The question was which of 13 crystals of three elements had a maximum zone-centre phonon frequency without LO shift of 387.09 cm⁻¹, within 20.00 cm⁻¹. I calculated the maximum zone-centre phonon frequency without LO shift for one candidate at a time with PBE in VASP. Earlier calculations had given the volume per atom for every candidate, listed below.

| candidate | structure | volume per atom (Å³) |
|---|---|---|
| LiInF4 | R-3m | 12.2 |
| Sc3GaC | Pm-3m | 18.0 |
| NiCuTe2 | P-3m1 | 19.7 |
| CsSn4As3 | P4/mmm | 34.2 |
| LiNbS3 | R3c | 19.6 |
| Li2GaPd | F-43m | 14.2 |
| MgSnP2 | P3m1 | 25.7 |
| WMoO4 | Cmmm | 11.2 |
| Ag2AuSn | Heusler | 19.7 |
| Zr3Hf2O10 | I4/mmm | 11.1 |
| SrPtAs | P6_3/mmc | 24.3 |
| In2Ni3Sb2 | C2/m | 18.5 |
| Hg3SeS2 | P-3m1 | 22.6 |

Earlier results for crystals of three elements showed that those with a larger volume per atom mostly had a lower maximum zone-centre phonon frequency without LO shift, so I used that to guide the choice.

1. I started with LiInF4, which gave 472.23 cm⁻¹.
2. Since the value was too high, I went for Li2GaPd, with a larger volume per atom of 14.2 Å³. It came out at 405.39 cm⁻¹.

The result was within the tolerance, so the search among the crystals ended here after two runs.